Which of 8 films that contain germanium has an electron affinity of 4.295 eV, within 0.070 eV? To answer this, the electron affinity was calculated for one candidate at a time with PW91 in SIESTA. Prior to computing the properties, each structure was relaxed with PBEsol.

The band gap of each candidate, known from earlier calculations, is listed in the following table.

```
candidate          crystal structure             film  band gap (eV)
SiGeO4(001)                     P2_1            7.0 Å          2.814
Si3GeSn2(100)                  I-4m2  8.3 Å, H-capped          0.952
Ca2Ge2Te3Se3(010)                 Cm            7.2 Å          0.508
CdGeAs2(110)                   I-42d           12.6 Å          0.652
MgGeO3(001)                     C2/c            5.1 Å          2.832
MgGeN2(100)                   Pna2_1            5.5 Å          1.568
Ge3N4(0001)                   P6_3/m            4.6 Å          0.374
CdGeN2(11-20)                   P3m1            6.6 Å          0.260
```

Since, for films that contain germanium, a larger band gap has mostly been found together with a smaller electron affinity, this trend served as a guide for the choice.

For MgGeO3(001), the first candidate, the result is 3.381 eV. Since the value is below the target, the next choice is MgGeN2(100), whose band gap is smaller at 1.568 eV. The result is 3.164 eV. Against the expectation from the band gap, MgGeN2(100) moves the result away from the target, showing that other factors matter as well. Since the value falls short, a candidate with a smaller band gap comes next. That is CdGeN2(11-20) (0.260 eV), which gives 4.806 eV. Joining the last two results by a straight line gives an estimated band gap of about 0.667 eV, and CdGeAs2(110), with 0.652 eV, is the closest candidate left. Its result is 4.290 eV. Because this result lies within the tolerance, this crystal is the one sought, identified after four runs.